This entry seeks, among 12 sheets that contain hafnium, one with an ionisation energy of 6.537 eV, within 0.040 eV. The ionisation energy is calculated for one candidate at a time with r2SCAN in VASP. The crystal structures had been relaxed with PBEsol before these calculations. Each candidate's band gap, taken from earlier calculations, is shown in the following table.

```
candidate	band gap (eV)
ZrHf2SeS5	1.33
ZrHf2PtS8	1.13
Zr3HfSe6S2	0.73
ZrHf2TiS8	0.92
HfSn3Se6S2	0.59
Hf4SeS7	1.36
Hf2TiS6	0.82
Hf2SnS6	1.42
Hf4TiSe10	0.30
Hf3Te2Se2S2	0.00
HfS3	1.42
ZrHf2Se6	0.76
```

For sheets that contain hafnium, earlier results show that the ionisation energy is mostly higher where the band gap is larger. This rule guides which candidate comes next.

The first candidate is Hf4TiSe10, with an ionisation energy of 5.620 eV. The value is below the target. A candidate with a larger band gap, ZrHf2PtS8 at 1.13 eV, gives 6.518 eV. Here the crystal that was looked for is found, and no further candidates are needed.